The task is to find out at which share of Rh replaced by Ni the mean nearest-neighbour distance of Rh (fcc) equals 2.482 Å, within 0.010 Å, using calculations with PBE in VASP. The available settings are 0, 25, 50, 75 and 100 %, and runs can only be done at these values.

At 25 %, the first calculation gives 2.669 Å. We are above the target, and one run is not enough to know the direction. So the next run is at 0 %, and it gives 2.708 Å. The last change went in the wrong direction. On the other side, at 50 %, the result is 2.587 Å. With a straight line through the two latest results, we expect the target near 93 %. The nearest setting we have is 100 %, and there we get 2.486 Å. We have hit the target of 2.482 Å closely enough, so no more runs are needed. In total the search took four runs.